### Matching a set density within a group of crystals of space group P2_1/m that contain nitrogen

This search covers 12 crystals of space group P2_1/m that contain nitrogen. The goal is a density of 5.10 g/cm³, within 0.20 g/cm³. Candidates are calculated one at a time with r2SCAN in the unnamed code.

The table below lists the candidates with their known mean atomic mass.

| candidate | mean atomic mass (u) |
|---|---|
| YAl2N3 | 31 |
| Si2GeN4 | 26 |
| Ge2SnN4 | 46 |
| Zr2N2O | 45 |
| Zr2HfN3 | 67 |
| Ta4CN | 125 |
| SiSn2N4 | 46 |
| YGa2N3 | 45 |
| Ba2ZnAsN | 86 |
| SiGeSnN4 | 39 |
| Si2CN4 | 18 |
| Sc2GaInN4 | 41 |

Earlier results for crystals of space group P2_1/m that contain nitrogen show a trend. Those with a higher mean atomic mass mostly have a higher density. We use this to choose the next candidate.

The first candidate is YGa2N3. Its density comes out as 5.76 g/cm³. The last result is too high. We therefore try SiGeSnN4, whose mean atomic mass of 39 u is lower. This gives 5.04 g/cm³. The result is close enough to the target. This crystal is the answer.